Finding the strain along [110] under uniaxial stress that gives Ga3In2As5 (I-4m2) a target volume per atom

Target: a volume per atom of 24.96 Å³ ± 0.01 Å³ for Ga3In2As5 (I-4m2). The setting varied is strain along [110] under uniaxial stress, and each run is a PBEsol calculation in VASP. The available settings are limited to 0, +0.75, +1.5 and +2.25 %.

Run 1 is at 0 % and gives 24.84 Å³.

It is known that stretching a crystal usually gives it more volume. As the value at this point was too low, +0.75 % was chosen next and returned 24.90 Å³.

A straight line through the last two runs reaches the target at about +1.50 %. The nearest available setting is +1.5 %, which gives 24.96 Å³.

This meets the target within the tolerance, and the search finished after three runs.